### Target electron affinity search across films with (010) faces that contain oxygen

We search 11 films with (010) faces that contain oxygen for one with an electron affinity of 2.3 eV, give or take 0.1 eV, running HSE06@PBE in GPAW for one candidate at a time. The structures come from an earlier relaxation with PBEsol, a different method from the one used here.

For each candidate, the band gap is already known from earlier calculations. The table collects these values.

| candidate | crystal structure | film | band gap (eV) |
|---|---|---|---|
| BaSeO3(010) | P2_1/m | 11.3 Å | 4.916 |
| Si3GeO8(010) | Immm | 9.0 Å | 5.012 |
| KClO3(010) | – | 8 Å, O at the surface | 6.781 |
| GaHO2(010) | Pnma | 7.4 Å | 4.300 |
| Al2SiGeO7(010) | Cm | 3.9 Å | 2.962 |
| MgZnO2(010) | Pmc2_1 | 5.6 Å | 3.828 |
| LaSbO4(010) | Pbcn | 19.4 Å | 4.423 |
| YTaO4(010) | P2/c | 5.4 Å | 6.642 |
| HfSnO4(010) | P2_1/m | 6.9 Å | 4.437 |
| LiHC2O2(010) | P-1 | 9.4 Å | 4.467 |
| GaBSO2(010) | Ima2 | 18.0 Å | 2.245 |

Earlier results for films with (010) faces that contain oxygen show that those with a larger band gap mostly have a smaller electron affinity. This guides the choice of candidates.

KClO3(010) goes first, with an electron affinity of 1.0 eV. Too low. We pick Si3GeO8(010) with a smaller band gap of 5.012 eV and obtain 4.1 eV. The result lies above the target. Next is YTaO4(010), whose band gap is larger (6.642 eV), and it yields 2.3 eV. This crystal is the one the search looks for, so it stops here.